This part records a search among 11 crystals that contain silver for a minimum optical phonon frequency of 110 cm⁻¹, within 3 cm⁻¹. Each candidate was calculated on its own with PET-OMat-S in UPET. Earlier calculations give the bulk modulus for all candidates. I list them below.

```
candidate    structure  bulk modulus (GPa)
TiAlAgRu         I-4m2                 155
CdCuAgSiSe4        I-4                  54
AgSbS2             R3m                  54
ZnAg3             Cmmm                  86
Sr2AgAuSb2       P-6m2                  45
AgRu3           I4/mmm                 240
BaTiAg2S4         I222                  36
NiAgSn8           C222                  45
AlCoAg2           R-3m                 112
CuAgSnBi          P3m1                  55
Al7Ag            P-6m2                  77
```

The choice of candidates follows earlier results for crystals that contain silver: there, those whose bulk modulus is higher mostly have a minimum optical phonon frequency that is higher as well. I calculated AlCoAg2 first. The result was 55 cm⁻¹. The value lies below the target, so I went on to AgRu3, whose bulk modulus is higher (240 GPa). It gave 108 cm⁻¹. This crystal is the one I was looking for, so the search ends here.